## The effective hole mass of VReMo2S8 (Imm2) as a function of the biaxial strain in the (010) plane

The aim of this part is to find the biaxial strain in the (010) plane at which the effective hole mass of VReMo2S8 (Imm2) reaches 1.095 mₑ, to within 0.010 mₑ, using rev-vdW-DF2 calculations in VASP. Only the settings -2.4, -1.2, 0 and +1.2 % were available for the runs.

The first run, at -1.2 %, gives 0.981 mₑ.

Since the value is too low and a single run cannot tell which direction to move in, a second run at +1.2 % was needed, and it gives 0.817 mₑ.

A straight line through the last two runs reaches the target at about -2.9 %, so the next run was made at the nearest available setting, -2.4 %, which gives 1.098 mₑ.

This meets the target of 1.095 mₑ within the tolerance, which brought the search to an end.